For NbW6 (Fmmm) we ask which strain along [100] under uniaxial stress gives a volume per atom of 16.01 Å³ within 0.01 Å³. The answer comes from a series of PET-MAD-S 1.6 calculations carried out in UPET 0.3.1. Our choice is restricted to -3, -2, -1 and 0 %, because these are the only settings at which a run can be done.

At 0 %, the starting point, the result is 16.22 Å³. So far the result is too high. We know that stretching a crystal usually gives it more volume, and this tells us which side to move to. The next setting is -1 %, and it gives 16.15 Å³. The linear estimate from the two latest results is about -3.0 %. The closest setting to that is -3 %, which gives 16.01 Å³. That is within the tolerance, and the search ends here.